# Log: density of VMnP2 (Pmn2_1) as a function of strain along [100] under uniaxial stress

Question for this entry: at which strain along [100] under uniaxial stress does the density of VMnP2 (Pmn2_1) come to 5.855 g/cm³ (within 0.004 g/cm³)? I answer it with PBEsol runs in Quantum ESPRESSO. I can only run the calculations at -3, -2, -1 and 0 %.

The first run, at 0 %, gives 5.798 g/cm³. The current value is too low, and stretching a crystal usually lowers its density. That points me to −1 %, which came out at 5.827 g/cm³.

Drawing a straight line through the last two points puts the target near −2.0 %. At −2 %, the nearest available, the result is 5.857 g/cm³. This is within tolerance, so the search ends after three runs.